Among 11 crystals of space group Pmm2, I wanted one with a band gap of 1.360 eV, to within 0.070 eV. The band gap was calculated with PBE in CP2K 2026.2 for one candidate at a time. I collected the mean nearest-neighbour distance of the candidates from earlier calculations in this table:

```
candidate    mean nearest-neighbour distance (Å)
TaNbCN                                     2.242
Nb3Ge4Sn                                   2.674
Ti2SnPb3O9                                 2.024
BaSrTiSnO6                                 2.135
ScAlAsP                                    2.477
HgPbTeSe                                   2.852
Sc2AlInN4                                  2.185
Al4As3P                                    2.436
Cd2Hg2Te3Se                                2.799
Zn2Cd2TeSe3                                2.572
Ta3NbC4                                    2.261
```

I chose the next candidate using a trend from earlier results for crystals of space group Pmm2: where the mean nearest-neighbour distance is larger, the band gap is mostly smaller.

1. I began with TaNbCN and got 0.000 eV.
2. Too low. I moved to Ti2SnPb3O9, whose mean nearest-neighbour distance is smaller at 2.024 Å, and got 1.829 eV.
3. The linear estimate from the last two points gives a mean nearest-neighbour distance of about 2.080 Å. Of the remaining crystals, BaSrTiSnO6 comes closest at 2.135 Å, with 2.130 eV.
4. BaSrTiSnO6 did not follow the rule of thumb and moved away from the target, so mean nearest-neighbour distance alone does not decide it. The search goes on. To bring the value down I chose Sc2AlInN4, with a larger mean nearest-neighbour distance (2.185 Å). It gives 1.311 eV.

This crystal is the match, and the search is finished after four runs.